We want to find the pressure that brings the density of Nb2W2Mo3 (R3m) to 11.943 g/cm³, with a tolerance of 0.050 g/cm³, using PET-OMat-S calculations in UPET. We are restricted to the settings 0, 5, 10 and 20 GPa, and no other runs can be performed.

The first run, at 10 GPa, gives 12.191 g/cm³. At this stage the value is too high. It is known that pressure raises the density, and so the setting 0 GPa should bring the value closer to the target. The run gives 11.698 g/cm³. If the last two results are joined by a straight line, the target falls at about 5.0 GPa. We calculate at 5 GPa, the available setting nearest to it, and get 11.950 g/cm³. That is close enough to 11.943 g/cm³ to meet the tolerance, and the search is therefore finished.